# Tuning the lattice parameter c of Cd2TeSe (P-4m2) by share of Cd replaced by Zn

For Cd2TeSe (P-4m2), we look for the share of Cd replaced by Zn that brings the lattice parameter c to 6.382 Å, allowing a tolerance of 0.020 Å. Each run is a calculation with PET-MAD-S 1.6 in UPET. The calculations are limited to a fixed set of settings, namely 0, 25, 50, 75 and 100 %, and no values in between are available.

The first run, at 100 %, gives 5.893 Å. The first run used a setting at one end of the available range, and its value came out too low. Only settings on one side remain, so the next run uses 50 %. It gives 6.187 Å.

Treating the last two runs as lying on a straight line, the target falls at about 17 %. At 25 %, the nearest available setting, we find 6.223 Å. Since the change went the right way but not far enough, the next run is at 0 %. It gives 6.377 Å. With this the target of 6.382 Å is reached within the tolerance, and the search ends after four runs.